Here I look among 12 crystals of space group R-3c for one with a density of 6.36 g/cm³ within 0.10 g/cm³, calculating each candidate in turn with rigid-ion Morse in LAMMPS 22 Jul 2025.

The mean atomic mass of each candidate is already known and listed below.

| candidate | mean atomic mass (u) |
|---|---|
| Fe2O3 | 31.9 |
| GdAlO3 | 46.4 |
| Gd2O3 | 72.5 |
| Sc2O3 | 27.6 |
| Ca3TiCoO6 | 29.4 |
| Al2O3 | 20.4 |
| Cr2O3 | 30.4 |
| ScAlO3 | 24.0 |
| MgTiO3 | 24.0 |
| Ca3TiNiO6 | 29.3 |
| SrSnO3 | 50.9 |
| BaSnO3 | 60.8 |

Among crystals of space group R-3c, a higher mean atomic mass has mostly gone with a higher density in earlier results, and this guides my choice.

My first choice is ScAlO3, which gives 4.05 g/cm³. Too low. I move to a higher mean atomic mass and choose SrSnO3 (50.9 u), which gives 6.31 g/cm³. This crystal meets the requirement, and the search ends.